## Finding the biaxial strain in the (001) plane at which CuO (Cmce) reaches a target density

For CuO (Cmce), the biaxial strain in the (001) plane is sought at which the density comes to 6.19 g/cm³, with a tolerance of 0.02 g/cm³. Each run is a rev-vdW-DF2 calculation in VASP. Calculations are available only at -2.4, -1.2, 0, +1.2 and +2.4 %.

The initial run is made at -1.2 % and gives 6.48 g/cm³. So far the value is too high. It is known that stretching a crystal usually lowers its density. The next run accordingly used 0 % and obtained 6.39 g/cm³. A straight line through the last two runs reaches the target at about +2.7 %. The nearest available setting is +2.4 %, which gives 6.19 g/cm³. With this result inside the tolerance, the search is complete.